The aim is to find the pressure that brings the mean nearest-neighbour distance of CoSi2 (fluorite) to 2.2907 Å, to within 0.0030 Å. Calculations use r2SCAN in GPAW. The available settings are 0, 5, 10 and 15 GPa, and runs are limited to these.

The first run, at 0 GPa, gives 2.3086 Å. The value so far is too high. Since pressure usually brings the atoms closer together, the next run uses 5 GPa, which gives 2.2901 Å. This lies within the tolerance of the target, so the search ends after two runs.